For HfO2 (P2_1/c), which biaxial strain in the (001) plane gives a volume per atom of 11.38 Å³? Within 0.01 Å³ is close enough. Calculations with PBEsol in VASP 6.6.1 will tell. Bear in mind that the runs are limited to -0.75, 0, +0.75 and +1.5 %.

A first calculation at 0 % gives 11.28 Å³.
So far the value is too low. Since stretching a crystal usually gives it more volume, the search moves to +1.5 %. The result is 11.47 Å³.
Fit a straight line to the last two points. It meets the target at about +0.79 %. So the next run is at +0.75 %, the nearest setting, and gives 11.38 Å³.
That lies within the tolerance. The search is complete after three runs.